The task is to find, among 11 crystals that contain antimony, one with an estimated Vickers hardness of 4.86 GPa ± 0.10 GPa. Candidates are calculated one after another with PET-OMat-S in UPET 0.3.1.

Before the search starts, the bulk modulus of the candidates is already available from earlier calculations. The values are collected here.

```
candidate     structure  bulk modulus (GPa)
Ga2In4Sb3As3     Pmn2_1                  44
Ga8SbAs2P5          R3m                  64
Ga2InSbAs2        I-4m2                  49
In2SbP              R3m                  44
Al3GaSb4           Amm2                  49
Al3In5Sb6AsP         Pm                  44
In5SbAs3P           R3m                  46
Ga5InSb3P3           Cm                  53
AlIn2Sb3          I-4m2                  40
AlGaIn4Sb6           Pm                  38
AlBSbAs            Pmm2                  75
```

Earlier results for crystals that contain antimony show that those with a higher bulk modulus mostly have a higher estimated Vickers hardness. This guides the choice of the next candidate. AlBSbAs is calculated first, and its estimated Vickers hardness is 6.27 GPa. Because the last result exceeds the target, Ga8SbAs2P5 is taken next for its lower bulk modulus of 64 GPa. Its result is 6.14 GPa. Since the value is too high, the next crystal should have a lower bulk modulus. The choice is Ga2InSbAs2, at 49 GPa, and it yields 4.36 GPa. The straight line through the two latest results reaches the target at a bulk modulus near 53 GPa, so Ga5InSb3P3, at 53 GPa the nearest remaining choice, is calculated next. It gives 4.91 GPa. The deviation is within the tolerance. The crystal sought has therefore been found after four runs.